This search looks for the biaxial strain in the (001) plane that brings the mean nearest-neighbour distance of CrCoNi2B4 (Pm) to 1.941 Å, within 0.001 Å, using MACE-MPA-0 in MACE 0.3.16. The settings open to us are limited to -1.5, -0.75, 0, +0.75 and +1.5 %.

The first run, at +1.5 %, gives 1.965 Å. Stretching a crystal usually moves its atoms apart. With the current value too high, that points to +0.75 %, which gives 1.961 Å. Moving further in the same direction, to 0 %, gives 1.957 Å. Right direction, but too short a step. Going further, to -1.5 %, gives 1.941 Å. This is within the tolerance, so the search ends.

Full run list, in order:

| strain (%) | mean nearest-neighbour distance (Å) |
|---|---|
| 1.5 | 1.965 |
| 0.75 | 1.961 |
| 0 | 1.957 |
| -1.5 | 1.941 |